### Looking for the right maximum gap near the Fermi level among sulfur-doped crystals

We are looking for a crystal with a maximum gap near the Fermi level of 2.85 eV, within 0.20 eV, among 13 sulfur-doped crystals. The maximum gap near the Fermi level of each candidate is calculated with HSE06 in the unnamed plane-wave code, one by one. The change in volume per atom of every candidate is known from previous calculations. Here they are:

| candidate | crystal structure | defect | change in volume (%) |
|---|---|---|---|
| Ta2VO6 | P4_2/mnm | S-doped, cell of 36 atoms | 2.845 |
| InCuTe2 | I-42d | S-doped, cell of 32 atoms | -2.075 |
| NbInO4 | P2/c | S-doped, cell of 24 atoms | 5.088 |
| Ca2PtO4 | Pbam | S-doped, cell of 28 atoms | 4.550 |
| Mg2GeO4 | spinel | S-doped, cell of 56 atoms | 2.696 |
| MgSiO3 | Pnma | S-doped, cell of 40 atoms | 4.481 |
| LuVO4 | I4_1/amd | S-doped, cell of 36 atoms | 3.104 |
| Ba2ZrO4 | I4/mmm | S-doped, cell of 35 atoms | 4.265 |
| BaWO4 | I4_1/a | S-doped, cell of 24 atoms | 4.939 |
| MgCu2SiSe4 | Pmn2_1 | S-doped, cell of 32 atoms | -1.013 |
| Ca2Ga2O5 | Ima2 | S-doped, cell of 36 atoms | 4.784 |
| PbSe2 | I4/mcm | S-doped, cell of 24 atoms | -0.780 |
| CuScO2 | P6_3/mmc | S-doped, cell of 32 atoms | 1.893 |

Past results for sulfur-doped crystals point the way, since a larger change in volume per atom in these crystals has mostly come with a larger maximum gap near the Fermi level.

Our first calculation, for S-doped Ca2PtO4, gives 2.55 eV. That falls short of the target, which points to a larger change in volume per atom. The choice is S-doped NbInO4, with a change in volume per atom of 5.088 %, and it comes out at 3.86 eV. Drawing a straight line through the last two points suggests a change in volume per atom of roughly 4.673 %. The nearest remaining candidate is S-doped Ca2Ga2O5 (4.784 %), which gives 3.37 eV. Here the search runs out of options. The results and the rule behind the search agree that the change in volume per atom should lie between 4.550 % and 4.784 %, and no candidate we have not yet tried comes within those bounds. For comparison, S-doped Ca2PtO4 got closest, at 2.55 eV.